This example searches among 10 elemental crystals. The goal is a maximum zone-centre phonon frequency without LO shift of 248.5 cm⁻¹, within 10.0 cm⁻¹. Each run calculates one candidate with PET-MAD-S 1.6 in UPET. From earlier calculations, each candidate has a known volume per atom. The table gives them.

```
candidate      volume per atom (Å³)
Pd (hcp)                     15.026
C (diamond)                   5.623
Ge (R-3)                     20.938
Al (hcp)                     16.008
Sn (diamond)                 35.625
In (I4_1/amd)                26.912
Si (diamond)                 20.178
Zr (hcp)                     23.607
Ag (hcp)                     17.470
In (Cmce)                    28.675
```

Earlier results for elemental crystals show that those with a larger volume per atom mostly have a lower maximum zone-centre phonon frequency without LO shift. We use this to choose the next candidate.

The search begins with Ge, which gives 261.9 cm⁻¹. The value is above the target. The next candidate should have a larger volume per atom. We take In (I4_1/amd), whose volume per atom is 26.912 Å³. The result is 123.1 cm⁻¹. Too low. We move to a smaller volume per atom and choose Zr (23.607 Å³). This gives 155.1 cm⁻¹. Summary of the search. Lower bound on the volume per atom: 20.938 Å³. Upper bound: 23.607 Å³. Both bounds follow from the results so far and the search rule. Untried candidates in this range: none. Closest result: Ge, with 261.9 cm⁻¹.